### Which of the crystals of four elements has the wanted minimum direct gap

Target minimum direct gap: 6.98 eV, within 0.20 eV. Candidates: 12 crystals of four elements. Calculated one by one, PBEsol+D3, SIESTA. Table of candidates with their known mean atomic mass:

```
candidate,mean atomic mass (u)
MgHgTeSe (Pmm2),108
AlIn2BN4 (I-4),40
Rb2NaAlF6 (Fm-3m),33
Li6HS2I (C2),23
Al3In2As3P2 (R3m),60
AlGaCu2O4 (P-3m1),36
CsNaGeF6 (F-43m),38
BiSbTeSe2 (R3m),123
Mg3Cd4Te6Se (Cm),98
NaLiMg2F6 (Amm2),19
ZnIn2SnO6 (R3),51
Mg2AlCuSe4 (I-42m),57
```

Earlier results on crystals of four elements: as the mean atomic mass rises, the minimum direct gap mostly falls. A higher mean atomic mass usually means a smaller minimum direct gap. This guides which candidate to try.

Al3In2As3P2 first. Result: 0.97 eV.

Too low a result points to a lower mean atomic mass, and NaLiMg2F6, at 19 u, is calculated next, yielding 6.85 eV.

This is the crystal we were looking for. The search ends.